For In3Os (P4_2/mnm), the task is to find the share of Os replaced by Fe at which the volume per atom comes to 23.3 Å³, give or take 0.1 Å³. The runs were done with PET-OMat-S in UPET. One thing to be aware of is that the setting cannot be varied freely. Runs are possible at 0, 25, 50 and 100 % and at no other values.

At 25 %, the starting point, the result is 22.8 Å³.

That is too low, and one run alone does not tell which way to go, so the second run is at 100 %. It gives 21.2 Å³.

Drawing a straight line through the last two results puts the target at roughly 2 %. The closest setting I could use is 0 %, and it gives 23.3 Å³.

This is close enough to the target of 23.3 Å³, and the search ends after three runs.